This section seeks the strain along [001] under uniaxial stress that brings the transverse strain of ZrMoSi4 (P2) to −0.32 %, within 0.03 %. The calculations are done with PBE in Quantum ESPRESSO. Within this work, runs are possible at -1.6, -0.8, +0.8 and +1.6 % and at no other settings.

Starting at −1.6 %, the calculation gives 0.32 %. It is known that a crystal that is stretched in one direction usually shrinks across it. With the present value too high, the next run therefore uses −0.8 %, which yields 0.16 %. Linear estimation from the last two runs gives about +1.60 %. Of the available settings, +1.6 % lies nearest, and it yields −0.31 %. The tolerance is satisfied at this point, which concludes the search.